**How the pressure sets the maximum zone-centre phonon frequency without LO shift of Ga3InSe3S (P3m1)**

The aim here is to find the pressure at which Ga3InSe3S (P3m1) has a maximum zone-centre phonon frequency without LO shift of 311 cm⁻¹, give or take 1 cm⁻¹, using calculations with PET-OMat-S+D3(BJ) in UPET. The choice is limited, as the calculations can be carried out only at 0, 1, 2, 3 and 4 GPa.

At 4 GPa, the starting point, the result is 331 cm⁻¹.

The search began at an extreme setting, and the result came out too high. That leaves settings on one side only. Trying 2 GPa next gives 321 cm⁻¹.

The linear estimate from the two latest runs is about 0.0 GPa. Running at 0 GPa, the nearest possible setting, gives 310 cm⁻¹.

That lies within the tolerance, and no further runs are needed.

Below, the runs are listed one by one, in the same order as they were performed.

<table>
<tr><th>pressure (GPa)</th><th>max. phonon at Γ, no LO shift (cm⁻¹)</th></tr>
<tr><td>4</td><td>331</td></tr>
<tr><td>2</td><td>321</td></tr>
<tr><td>0</td><td>310</td></tr>
</table>